Which of 11 crystals that contain titanium has a formation energy of −0.4400 eV/atom, to within 0.1000 eV/atom? Calculations with PBE in VASP 6.6.1, one candidate at a time, answer this.

From previous calculations, the mean nearest-neighbour distance of each candidate is as follows.

```
candidate,structure,mean nearest-neighbour distance (Å)
BaTiAl2O6,R-3,1.985
BaTiO3,P4mm,2.093
Hf2TiNbN4,Pmn2_1,2.196
TiO2,Pbcn,1.880
ZrTi2Nb2N5,Cm,2.133
Mg2TiMnO6,P4/mmm,2.006
TiCdCu2Te4,I-42m,2.649
TiPtP2Cl2,P2/m,2.317
ZrTi2VSi4,Pmmm,2.590
Zr2Hf3TiN6,Cm,2.223
Zr3TiN4,Cmmm,2.239
```

In earlier work on crystals that contain titanium, the formation energy has generally been higher where the mean nearest-neighbour distance is larger, so we pick candidates with that in mind.

A first calculation, for BaTiO3, yields a formation energy of −3.0955 eV/atom. Since the value is too low, a crystal with a larger mean nearest-neighbour distance comes next. That is TiCdCu2Te4, at 2.649 Å, and it yields −0.3042 eV/atom. From a straight line through the last two results, the mean nearest-neighbour distance we want is about 2.622 Å. The nearest remaining candidate is ZrTi2VSi4 (2.590 Å), giving −0.4428 eV/atom. This crystal is the one sought, which ends the search after three runs.